### Finding the pressure that gives HfO2 (P4_2/nmc) a chosen density

The question here is which pressure brings the density of HfO2 (P4_2/nmc) to 10.9 g/cm³, with a tolerance of 0.1 g/cm³. The runs were done with PBE in CP2K 2026.2. The set of possible settings is limited to 0, 2, 4 and 8 GPa.

Our first run is at 0 GPa. It yields 10.5 g/cm³. The value so far is too low. Since pressure raises the density, the next run uses 4 GPa, which gives 10.7 g/cm³. A straight line through the two latest results hits the target at about 8.0 GPa. The closest setting is 8 GPa, with a result of 10.9 g/cm³. This meets the target of 10.9 g/cm³ within the tolerance, so no further runs are needed. In total the search took three runs.